# Control of density in YAuO2 (R-3m) by share of O replaced by S

Using GPAW at the PBEsol level, we search for the share of O replaced by S at which YAuO2 (R-3m) attains a density of 6.921 g/cm³, to within 0.020 g/cm³. Runs are available exclusively at 0, 50, 75 and 100 %, and no intermediate settings were examined.

The first calculation, at 0 %, gives 8.146 g/cm³. With the extreme setting yielding an excessive value in the first run, the remaining candidates all lie on a single side. The subsequent calculation at 50 % returns 6.913 g/cm³. The target is reproduced within the tolerance, and the search terminates at this point. The interpolated setting for exactly 6.921 g/cm³ is approximately 49.7 %.